Calculations with PBE in Quantum ESPRESSO are used to determine the biaxial strain in the (001) plane at which the mean nearest-neighbour distance of TiRuW2O8 (P2/m) equals 1.9632 Å, within 0.0005 Å. Calculations are available only at the following settings: 0, +1, +2 and +3 %.

At 0 %, the first run yields 1.9579 Å. It is known that stretching a crystal usually moves its atoms apart. As the value was too low, the search moved to +1 %, and the result was 1.9607 Å. From a straight line through the two latest runs, the target lies at about +1.9 %. The nearest setting available is +2 %. It gives 1.9634 Å. This lies within the tolerance of the target value, and the search ends here.